For NbBiO4 (Cmmm), the pressure yielding a volume per atom of 13.148 Å³ to within 0.060 Å³ is sought. PBEsol+SOC calculations with the unnamed plane-wave code are used for this purpose. Only the settings 0, 4, 8, 12 and 16 GPa were accessible to the calculations.

An initial run at 0 GPa yields 14.043 Å³. 8 GPa was tried next, because the value so far was too high and pressure lowers the volume per atom. It gave 13.412 Å³. Linear estimation based on the last two runs gives a setting of about 11.3 GPa. The run at 12 GPa, the closest available, results in 13.150 Å³. With this value, the target of 13.148 Å³ is reached within the tolerance after three runs, and the search was stopped.